Question: which of 8 crystals that contain aluminium has a density of states near the Fermi level of 1.14 states/eV per atom, within 0.01 states/eV per atom? Method: AM05 in ABINIT 10.8.3, one candidate per run. PBEsol was used for the preceding structure relaxation.

Each candidate is listed below with its mean atomic mass, which is already known.

```
candidate    structure  mean atomic mass (u)
Al5In2          I4/mmm                 52.08
Li2AlPd          F-43m                 36.82
LaAl2      cubic Laves                 64.29
YAl2       cubic Laves                 47.62
CaAl2      cubic Laves                 31.35
Al5Sn2          I4/mmm                 53.19
AlNiCu2          F-43m                 53.19
AlCu2Mo          F-43m                 62.51
```

Earlier results for crystals that contain aluminium show that a higher mean atomic mass mostly goes with a higher density of states near the Fermi level. This guides the choice of candidates.

Starting with CaAl2 gives 0.45 states/eV per atom. This is too low. A crystal with a higher mean atomic mass is next: AlCu2Mo, with 62.51 u. It gives 1.14 states/eV per atom. This crystal is the one sought. The search ends.